We look for the biaxial strain in the (0001) plane that brings the volume per atom of GeTe (R3m) to 26.45 Å³ (tolerance 0.06 Å³), calculating with PBEsol in GPAW. Only a fixed set of settings can be run here: -1.5, 0, +1.5 and +3 %.

We start at 0 % and get 25.99 Å³.

The value so far is too low. Since stretching a crystal usually gives it more volume, the next setting to try is +1.5 %. It gives 26.41 Å³. Good enough. The search is finished.